Calculations with rev-vdW-DF2 in VASP, one candidate at a time, should find which of 8 films that contain nickel has a net spin moment per atom of 1.209 μB within 0.060 μB. PBEsol provides the relaxed crystal structures that these calculations start from.

We know the density of states near the Fermi level of each candidate from earlier calculations, and the table shows these values.

```
candidate       crystal structure                     film  DOS within 0.2 eV of the Fermi level (states/eV per atom)
NiRh2(110)                      –   8 Å, Ni at the surface                                                        1.7
NiPt(110)                  P4/mmm                   17.1 Å                                                        1.6
Fe3CoNiPd(010)               Amm2                    7.3 Å                                                        1.0
FeCoNi(11-20)                P3m1                    6.2 Å                                                        1.2
MnFeNiPt(110)                P4mm                   11.4 Å                                                        0.8
CeNi2B2C(100)              I4/mmm                    5.4 Å                                                        1.3
Co3Ni2Pt(001)                   –  10 Å, Co at the surface                                                        1.3
CoNi(001)                   Fd-3m                    3.5 Å                                                        1.4
```

Earlier results for films that contain nickel guide the search. In these crystals, the net spin moment per atom is mostly smaller when the density of states near the Fermi level is higher. Starting with FeCoNi(11-20), we find a net spin moment per atom of 1.682 μB. Too high, so we pick a crystal with a higher density of states near the Fermi level, namely CoNi(001) at 1.4 states/eV per atom. It yields 1.256 μB. The crystal thus fulfils the condition, and the search ends after two runs.